The task here is to find the biaxial strain in the (001) plane at which FeNi2Ge (P4/mmm) has a strain normal to the plane of 2.02 %, allowing 0.20 % either way. The calculations use PBEsol in VASP. For this question, I am limited to -2, -1, +1 and +2 %.

The first run, at +2 %, gives -1.92 %.

My result is too low at this point. Since a crystal that is stretched in a plane usually gets thinner across it, the next setting should be +1 %. It gives -0.95 %.

If I draw a straight line through the last two results, it meets the target near -2.1 %. I run the closest available setting, -2 %, and obtain 1.96 %.

This is within the tolerance, so the search ends here.